For Be2C (antifluorite), the biaxial strain in the (110) plane giving a volume per atom of 6.968 Å³ within 0.010 Å³ is located with SevenNet-l3i5 calculations in SevenNet 0.13.0. Results can be obtained at 0, +0.8, +1.6 and +2.4 % and at no intermediate or additional settings.

The first run, at +0.8 %, gives 6.826 Å³.
It is known that stretching a crystal usually gives it more volume. With the current value too low, +2.4 % was therefore chosen next, and 6.967 Å³ was obtained.
Since the target is reached within the tolerance, the search is complete.